# Selection of a crystal with a given electron affinity from films with (010) faces

Target: electron affinity of 3.307 eV, tolerance 0.100 eV. Candidates: 13 films with (010) faces. Method: r2SCAN. Program: VASP. Calculations are made one candidate at a time.

Values of band gap for all candidates are available from earlier calculations and are given in the table.

| candidate | crystal structure | film | band gap (eV) |
|---|---|---|---|
| Ba3P4(010) | Fdd2 | 4.6 Å | 1.199 |
| B3SbAs2(010) | Imm2 | 10.5 Å | 0.201 |
| Ga3AlN4(010) | Cm | 7.9 Å | 2.324 |
| Na3BiO4(010) | P2/c | 13.4 Å | 1.476 |
| Pb4Te2SeS(010) | C2/m | 4.4 Å | 1.691 |
| Y2O3(010) | Pccn | 6.1 Å | 3.207 |
| TiSiO4(010) | Cmmm | 12.6 Å | 1.474 |
| Li3AlGa2Se3S3(010) | Cm | 16.5 Å | 1.502 |
| Li3Al2GaO6(010) | C2/m | 12.8 Å | 4.179 |
| Mg3ZnCd2Te6(010) | Cm | 6.8 Å | 2.335 |
| AlGa2InP4(010) | Cm | 7.8 Å | 2.045 |
| MgSiN2(010) | Pna2_1 | 6.5 Å | 3.191 |
| NaHO(010) | P2_1/m | 15.2 Å | 3.057 |

In earlier results for films with (010) faces, crystals with a larger band gap mostly had a smaller electron affinity, and this is used to direct the search.

For NaHO(010), the first crystal calculated, the electron affinity comes out as 1.092 eV. To raise the result, Na3BiO4(010) is chosen, whose band gap is smaller (1.476 eV). Its value is 3.503 eV. Assuming a linear relation between the last two points gives 1.605 eV. The remaining candidate closest to this in band gap is Pb4Te2SeS(010) (1.691 eV). Its value is 3.244 eV. The result agrees with the target of 3.307 eV within the tolerance. This crystal is therefore the one sought, found after three runs.